Selecting the thickness of a film with (11-20) faces for a given surface energy in ZnGeN2 (P3m1)

The aim is to determine the thickness of a film with (11-20) faces at which the surface energy of ZnGeN2 (P3m1) reaches 1.050 J/m² to within 0.002 J/m². The question is addressed through calculations with SevenNet-l3i5 in SevenNet. Runs were possible at 4.8, 6.4, 7.9 and 9.5 Å only, and the discussion below is confined to these settings.

A first run is made at 9.5 Å, yielding 1.012 J/m². The value obtained at the extreme setting used first is too low. This leaves only the settings on one side to be examined, beginning with 6.4 Å, for which the calculation gives 1.055 J/m². The results at 6.4 Å and 9.5 Å lie on either side of the target. Accordingly, 7.9 Å is calculated next, giving 1.050 J/m². The deviation from the target is within the tolerance. The search is accordingly complete after three runs.